**Finding the strain along [010] under uniaxial stress that gives KHf2BiO6 (Pmm2) a set uniaxial stress**

The task: find the strain along [010] under uniaxial stress that gives KHf2BiO6 (Pmm2) a uniaxial stress of -3.28 GPa, within 0.60 GPa. We calculate with PBE in VASP. Only a fixed set of settings is available: -3, -1.5, +1.5 and +3 %.

Run one uses +1.5 % and yields 2.79 GPa.

Here more stretching needs more tensile stress. Our result is too high, so -1.5 % is the sensible next step. It yields -3.16 GPa.

That is close enough to -3.28 GPa, and we stop here after two runs.